Which of 13 crystals that contain antimony has a density of 4.265 g/cm³, within 0.080 g/cm³? Candidates are calculated one by one, using PBEsol in Quantum ESPRESSO. The following table gives the known mean atomic mass for every candidate.

```
candidate           mean atomic mass (u)
Na6BiSb (P-6m2)                     58.6
In3SbP2 (I-4m2)                     88.0
AlGa2In2Sb5 (R3m)                  100.5
Y3Sb2P (Immm)                       90.2
Al2GaSb2As (P3m1)                   73.7
AlGa2Sb2As (P3m1)                   80.8
ZnAlSbS (R3m)                       61.5
Li2NbSbO6 (P4/mmm)                  32.5
Al5Sb2As2P (R3m)                    55.9
AlSbPN (P3m1)                       48.4
In4SbAs2P (Pmm2)                    95.2
KZnSb (P6_3/mmc)                    75.4
In4BiSbP2 (Cm)                     106.5
```

For crystals that contain antimony, previous results indicate that the density is mostly higher where the mean atomic mass is higher. The choice of the next candidate follows this trend.

Starting with Na6BiSb, the density comes out at 3.289 g/cm³.

The value falls short of the target. We therefore moved to In3SbP2, whose mean atomic mass is higher at 88.0 u, and obtained 5.186 g/cm³.

The straight line through the two latest results meets the target at a mean atomic mass of about 73.7 u. Among the remaining crystals Al2GaSb2As, with 73.7 u, is closest, and its result is 4.533 g/cm³.

From the last two results, a linear estimate puts the target at a mean atomic mass of roughly 67.8 u. Among those left, ZnAlSbS is nearest with 61.5 u. It yielded 4.227 g/cm³.

That matches the target of 4.265 g/cm³, so this is the crystal being looked for.